Using MACE-MPA-0 in MACE, we calculate the formation energy of 9 crystals that contain scandium one by one until a value of -1.6023 eV/atom, within 0.1000 eV/atom, is found.

The table below lists the mean nearest-neighbour distance of the candidates, as obtained in earlier calculations.

```json
[
  {"candidate": "ScTa2AlO8 (I-4)", "mean nearest-neighbour distance (Å)": 1.8950},
  {"candidate": "ScAu2 (I4/mmm)", "mean nearest-neighbour distance (Å)": 2.8890},
  {"candidate": "Sc2Nb2AlGa3Sb4 (Cm)", "mean nearest-neighbour distance (Å)": 2.7965},
  {"candidate": "Sc2TiSbO6 (R3)", "mean nearest-neighbour distance (Å)": 2.0431},
  {"candidate": "Lu2ScGaS6 (P-6m2)", "mean nearest-neighbour distance (Å)": 2.5083},
  {"candidate": "ScIn2N3 (P-3m1)", "mean nearest-neighbour distance (Å)": 2.3077},
  {"candidate": "Sc5PN4 (I4/m)", "mean nearest-neighbour distance (Å)": 2.1950},
  {"candidate": "ScGaCu2S4 (I-42m)", "mean nearest-neighbour distance (Å)": 2.3441},
  {"candidate": "LuScTa2O8 (P2)", "mean nearest-neighbour distance (Å)": 1.9738}
]
```

Earlier results for crystals that contain scandium show that those with a larger mean nearest-neighbour distance mostly have a higher formation energy. This tendency guides the choice among the candidates.

Starting with Sc2TiSbO6, we obtain a formation energy of -2.8753 eV/atom. The result lies below the target. Moving to a larger mean nearest-neighbour distance, we calculate ScGaCu2S4 (mean nearest-neighbour distance 2.3441 Å) and find -0.8611 eV/atom. A straight line through the last two results puts the target at a mean nearest-neighbour distance of about 2.2333 Å. Of the crystals left, Sc5PN4 comes nearest, with 2.1950 Å, and gives -1.6907 eV/atom. The search thus ends with this crystal, which meets the target within the tolerance.